# Which of the crystals of three elements has the wanted band gap?

The goal is a band gap of 1.47 eV, within 0.09 eV. There are 10 crystals of three elements to choose from, and each is calculated with PBE+rVV10L in VASP 6.6.1 only when needed.

For each candidate, the formation energy was obtained in earlier calculations. The values are collected here.

| candidate | formation energy (eV/atom) |
|---|---|
| WMoS4 (P-6m2) | -0.93 |
| TiCu4S4 (I-42m) | -0.65 |
| LiNbO3 (R-3c) | -2.51 |
| Mo2TeSe3 (P3m1) | -0.55 |
| ReWS4 (P-6m2) | -0.60 |
| In2SbAs (P4mm) | 0.00 |
| B2AsN (P-6m2) | 0.71 |
| Si5GeN8 (I-4) | -0.92 |
| ZnGeAs2 (R3m) | -0.07 |
| VWSi (half-Heusler) | 0.57 |

To pick the next candidate, we use a trend seen in earlier results for crystals of three elements: a higher formation energy mostly comes with a smaller band gap.

1. As a first candidate, LiNbO3 gives 2.33 eV.
2. That is too high, so the next candidate should have a higher formation energy: Si5GeN8, with -0.92 eV/atom. It gives 3.55 eV.
3. The result for Si5GeN8 moved away from the target, against the rule of thumb, so formation energy is not all that counts. The search goes on. With the value above the target, VWSi is chosen for its higher formation energy of 0.57 eV/atom. It yields 0.00 eV.
4. A straight line through the last two results puts the target at a formation energy of about -0.05 eV/atom. Among the candidates left, ZnGeAs2 comes nearest (-0.07 eV/atom), and it gives 0.00 eV.
5. Too low. A lower formation energy is needed, so TiCu4S4 (-0.65 eV/atom) is next, giving 1.42 eV.

The result for TiCu4S4 is 1.42 eV, which meets the target. That makes five runs in all.